This search went through 14 films with (11-20) faces to find one with an ionisation energy of 4.978 eV, within 0.080 eV, with the ionisation energy obtained for each candidate in turn from optB88-vdW calculations in SIESTA. Structural relaxation had been carried out earlier with PBE, and the relaxed structures were used as given.

Before the search began, we collected the band gap of each candidate from earlier calculations, as shown in the table.

| candidate | crystal structure | film | band gap (eV) |
|---|---|---|---|
| ZrSiC2(11-20) | P6_3mc | 8.3 Å | 0.98 |
| Sb(11-20) | R-3m | 6.6 Å | 0.39 |
| GaInAs2(11-20) | P3m1 | 4.2 Å | 1.78 |
| AlCuO2(11-20) | P6_3/mmc | 7.2 Å | 1.61 |
| Cd2TeSe(11-20) | R3m | 6.8 Å | 1.48 |
| LiScS2(11-20) | R-3m | 3.7 Å | 2.87 |
| LiGaSe2(11-20) | R3m | 6.1 Å | 1.42 |
| SrZn2As2(11-20) | P-3m1 | 8.5 Å | 0.92 |
| Bi(11-20) | R-3m | 6.9 Å | 0.23 |
| Al2Ga3P5(11-20) | R3m | 3.9 Å | 2.08 |
| AlGa2SbAs2(11-20) | P3m1 | 6.3 Å | 0.40 |
| Ga2SbAs(11-20) | R3m | 4.2 Å | 1.23 |
| Si5Ge(11-20) | P3m1 | 7.8 Å, H-capped | 1.33 |
| ZnSiN2(11-20) | R3m | 4.6 Å | 1.02 |

The choice of the next candidate followed earlier results for films with (11-20) faces, in which a larger band gap was mostly accompanied by a higher ionisation energy.

The search began with AlCuO2(11-20). Its ionisation energy was calculated as 5.103 eV.

With the result too high, we chose Cd2TeSe(11-20), whose band gap of 1.48 eV was smaller. Its calculation gave 5.522 eV.

Cd2TeSe(11-20) did not follow the rule of thumb, and its result ended further from the target. The band gap therefore did not fully decide the outcome, and we carried on. Because the last result was too high, ZrSiC2(11-20), with a smaller band gap of 0.98 eV, was calculated next and gave 3.648 eV.

From the last two results, a linear estimate pointed to a band gap of about 1.33 eV. Among the remaining candidates, Si5Ge(11-20) was closest, with 1.33 eV, and its result was 4.930 eV.

With 4.930 eV, Si5Ge(11-20) met the target, and the search ended after four runs.